Screening of crystals of space group Amm2 that contain silicon for transverse speed of sound

The search seeks, among 10 crystals of space group Amm2 that contain silicon, one with a transverse speed of sound of 3.21 km/s to within 0.08 km/s, calculating each candidate in turn with PET-OMat-S in UPET.

The mean atomic mass of each candidate is already known:

| candidate | mean atomic mass (u) |
|---|---|
| NiPd3Pt2Si3 | 94.71 |
| GdScSi2 | 64.59 |
| Si7Ge | 33.65 |
| TaWSi2Ge2 | 94.37 |
| La2AlSi | 83.22 |
| VWSi2Ge2 | 72.70 |
| NbWSi2Ge2 | 79.70 |
| TiNbSi4 | 42.19 |
| CoPd5Si2Ge | 79.98 |
| TiMoSi3Ge | 50.12 |

In earlier results for crystals of space group Amm2 that contain silicon, those with a higher mean atomic mass mostly showed a lower transverse speed of sound. Candidates are chosen with this in mind.

The first calculation, of NiPd3Pt2Si3, yields 1.67 km/s. Too low, so the search turns to a lower mean atomic mass, choosing GdScSi2 (64.59 u), which gives 3.23 km/s. This crystal is therefore the one sought, and the search ends.